Screening crystals that contain phosphorus for a target bulk modulus

The goal was to identify which of 11 crystals that contain phosphorus has a bulk modulus of 65.27 GPa to within 0.30 GPa. For this purpose, the bulk modulus was calculated with GFN1-xTB in tblite, one candidate after another.

Values of the mean nearest-neighbour distance for all candidates are available from earlier calculations and are listed below.

```
candidate          mean nearest-neighbour distance (Å)
Al2Ga2SbP3 (Amm2)                                 2.42
AlGa2AsP2 (I-4m2)                                 2.43
Al2AsP (I-42d)                                    2.39
Al3As2P (Cc)                                      2.38
Al5InAsP5 (R3)                                    2.41
Al2Ga4As5P (Cm)                                   2.43
Al2InAsP2 (Cm)                                    2.41
Al2AsP (R3m)                                      2.39
Al2Ga5As5P2 (R3m)                                 2.44
Al3BAs2P2 (Pmm2)                                  2.28
AlGa3SbP3 (Pmm2)                                  2.44
```

Since earlier results for crystals that contain phosphorus show that a lower bulk modulus is mostly found where the mean nearest-neighbour distance is larger, the search was directed accordingly. The search started with Al3As2P, whose bulk modulus comes out as 68.63 GPa. The value exceeds the target, and we therefore selected Al2InAsP2, whose mean nearest-neighbour distance of 2.41 Å is larger. Its calculation gives 66.38 GPa. A straight line through the last two results puts the target at a mean nearest-neighbour distance of about 2.42 Å. Of those left, Al2Ga2SbP3 comes nearest (2.42 Å), and it gives 68.71 GPa. Contrary to the rule of thumb, the result for Al2Ga2SbP3 moved away from the target, indicating that the mean nearest-neighbour distance is not the sole factor, and the search continued with the remaining candidates. As the value lies above the target, the search continued with Al2Ga5As5P2, which has a larger mean nearest-neighbour distance of 2.44 Å and gives 60.40 GPa. As the value lies below the target, the search continued with AlGa2AsP2, which has a smaller mean nearest-neighbour distance of 2.43 Å and gives 65.26 GPa. This crystal is therefore the one sought, and the search ended after five runs.